Which biaxial strain in the (001) plane gives MgCl2 (rutile) the wanted in-plane stress?

For MgCl2 (rutile), the task is to find the biaxial strain in the (001) plane at which the in-plane stress comes to −0.66 GPa, give or take 0.10 GPa. The runs were done with PBE+D3 in CP2K. Since the calculations can only be done at -2, -1, +1 and +2 %, the question really comes down to which of these settings gets closest.

At +1 %, the starting point, the result is 0.62 GPa. The current result is too high, and more stretching needs more tensile stress. Putting those two together, the next setting to try was −1 %. It gave −0.67 GPa. That is within the tolerance, so the search stops here. An interpolation between the runs puts exactly −0.66 GPa at about −0.98 %.